Using PET-OMat-S in UPET, we calculate the surface energy of 9 films with (11-20) faces that contain arsenic one by one until one reaches 0.563 J/m², within 0.010 J/m². The following table collects the mean nearest-neighbour distance of the candidates from earlier calculations.

```
candidate,crystal structure,film,mean nearest-neighbour distance (Å)
Al3In2SbAs4(11-20),R3m,6.4 Å,2.524
Ga2AsP(11-20),R3m,6.0 Å,2.393
Al3GaSb3As(11-20),R3m,4.3 Å,2.561
Ga2BiAs(11-20),R3m,6.4 Å,2.565
Al5AsP4(11-20),R3m,3.9 Å,2.320
B5SbAs4(11-20),R3m,6.9 Å,2.060
Al2GaIn2As5(11-20),R3m,6.2 Å,2.506
CoNiSi2As2(11-20),R3m,8.2 Å,2.352
CuGeAsSe(11-20),R3m,7.9 Å,2.404
```

To choose among the candidates, we use what earlier results for films with (11-20) faces that contain arsenic show: a larger mean nearest-neighbour distance mostly comes with a lower surface energy.

The first candidate is CoNiSi2As2(11-20), with a surface energy of 0.762 J/m². Since the result lies above the target, we turn to a crystal with a larger mean nearest-neighbour distance. This is Al2GaIn2As5(11-20), at 2.506 Å, and it gives 0.558 J/m². This is close enough to 0.563 J/m², so this crystal is the answer to the search.